**Locating a crystal with a specified surface energy among films that contain indium**

Among 11 films that contain indium, a crystal with a surface energy of 0.81 J/m², within 0.05 J/m², was sought. Candidates were calculated one after another with PET-OMat-S+D3(BJ) in UPET. Earlier calculations had provided the mean nearest-neighbour distance for every candidate. These values are given in the following table.

| candidate | crystal structure | film | mean nearest-neighbour distance (Å) |
|---|---|---|---|
| AlIn2AsP2(100) | Imm2 | 6.2 Å | 2.439 |
| Sc3In2N5(100) | C2/m | 4.7 Å | 2.066 |
| GaInSbAs(11-20) | R3m | 8.6 Å | 2.556 |
| AlInSe3(10-10) | R32 | 7.8 Å | 2.455 |
| GaInAg2Se4(100) | I-4 | 9.0 Å | 2.461 |
| LiInTe2(11-20) | P3m1 | 4.6 Å | 2.711 |
| YSc3InN5(110) | I4mm | 6.9 Å | 2.221 |
| GaIn4AsP4(010) | Cm | 6.2 Å | 2.485 |
| In2AsN(100) | Pmn2_1 | 7.8 Å | 2.247 |
| Al2Ga2InSb5(11-20) | R3m | 6.6 Å | 2.686 |
| InCuO2(10-10) | R-3m | 4.8 Å | 1.879 |

Earlier results for films that contain indium showed that those with a larger mean nearest-neighbour distance mostly had a lower surface energy, and this guided the choice of candidates.

The calculation for GaInSbAs(11-20), the first candidate, gave 0.65 J/m². The value fell short of the target, and GaIn4AsP4(010), whose mean nearest-neighbour distance of 2.485 Å was smaller, was calculated next. It gave 0.82 J/m². This crystal met the target within the tolerance, which concluded the search after two runs.